We look for the biaxial strain in the (110) plane that brings the mean nearest-neighbour distance of In2CdO4 (spinel) to 2.230 Å, allowing a deviation of 0.001 Å. The runs are PBE calculations carried out in VASP. Here the available settings are 0, +0.75, +1.5 and +2.25 %, and results exist for no others.

At 0 %, the first run gives a value of 2.219 Å. We know that stretching a crystal usually moves its atoms apart. With the value so far too low, this tells us to continue with +0.75 %, and that run yields 2.222 Å. On a straight line through the last two points, the target lies at about +2.75 %. The closest setting we can use is +2.25 %, and there the result is 2.230 Å. That is the answer: +2.25 %, with a value of 2.230 Å, meets the target of 2.230 Å, found after three runs.